We want to find the share of P replaced by Sb at which AlP (zinc blende) has a lattice parameter a of 6.1660 Å, with a tolerance of 0.0400 Å. To do this, we run PET-MAD-S 1.6+D3(BJ) calculations in UPET 0.3.1 at several settings. Keep in mind that the search is limited to the settings 0, 25, 50, 75 and 100 %, because runs can only be carried out at these.

To start, we try 75 %, which gives 5.9710 Å. We are below the target. To learn which way to go, we need a second run, and at 25 % it gives 5.6256 Å. We stepped the wrong way. Going the other way, to 100 %, gives 6.1524 Å. This meets the target within the tolerance, and the search stops here. All together, three runs were made.